## Crystals of space group P2_1/m selected by their band gap

Among 11 crystals of space group P2_1/m, we search for one whose band gap equals 5.2 eV to within 0.2 eV. Each candidate is calculated in turn with HSE06+D3 in VASP 6.6.1. The volume per atom of every candidate is already known from earlier calculations and is collected below.

| candidate | volume per atom (Å³) |
|---|---|
| GeH9C3Cl | 11.4 |
| ZrSe3 | 24.2 |
| HfSe3 | 23.7 |
| PbH9C3Cl | 12.0 |
| TiS3 | 18.5 |
| SnH9C3I | 14.2 |
| SiH9C3Cl | 11.2 |
| SnH9C3Cl | 12.1 |
| SnH9C3Br | 12.8 |
| ZrS3 | 21.1 |
| HfS3 | 20.6 |

Earlier results give a useful pointer here: among crystals of space group P2_1/m, those with a larger volume per atom tend, in most cases, to have a smaller band gap.

For GeH9C3Cl, the first candidate, the calculated band gap is 6.8 eV.

Since the value is too high, we move to a crystal with a larger volume per atom, namely SnH9C3Br at 12.8 Å³. Its result is 5.7 eV.

Fitting a straight line to the last two results places the target at a volume per atom of about 13.4 Å³. Among those left, SnH9C3I with 14.2 Å³ comes closest, and the calculation returns 5.1 eV.

Since this result falls within the tolerance, this is the crystal that was sought, found after three runs.